**Zn4SeS3 (Amm2): finding the share of Zn replaced by Cd that gives the wanted volume per atom**

Which share of Zn replaced by Cd brings the volume per atom of Zn4SeS3 (Amm2) to 21.1 Å³, give or take 0.3 Å³? The calculations below, done with MACE-MPA-0 in MACE, settle it. As for the grid, it covers 0, 25, 50, 75 and 100 % and nothing in between, since no other settings could be run.

Starting at 100 %, the result is 27.2 Å³. With the first run at the end of the range already too high, the search could only move one way. Running 50 % gave 23.9 Å³.

Linearly, the last two runs point to about 8 %. I used 0 %, the nearest setting, and got 21.1 Å³. That is within tolerance of the target, so the search stops here.